The candidates are 11 crystals of space group P-3m1. The goal is a shear modulus of 25 GPa, within 1 GPa. Each candidate is calculated separately with optB88-vdW in CP2K. The table below gives the known volume per atom of each candidate. The values are taken from earlier calculations.

| candidate | volume per atom (Å³) |
|---|---|
| SrCa2As2 | 30.50 |
| HfSnS4 | 22.95 |
| PtSnS4 | 21.24 |
| HfTiS4 | 20.84 |
| Y2Ge2Te5 | 32.15 |
| Ge3I4Br2 | 35.24 |
| Hf2CN4 | 12.27 |
| HfSnSe4 | 26.49 |
| GeSn2Te2Se | 30.55 |
| Ca3Tl2Cd | 28.90 |
| ZrTiS4 | 21.12 |

In earlier results for crystals of space group P-3m1, the volume per atom and the shear modulus mostly move in opposite directions. Candidates with a larger volume per atom are therefore expected to have a lower shear modulus. This guides the choice.

The search starts with ZrTiS4. The result is 28 GPa.

The result lies above the target. The search moves to a larger volume per atom. The next candidate is HfSnS4, with 22.95 Å³. It yields 25 GPa.

This crystal meets the tolerance. The search among candidates is complete.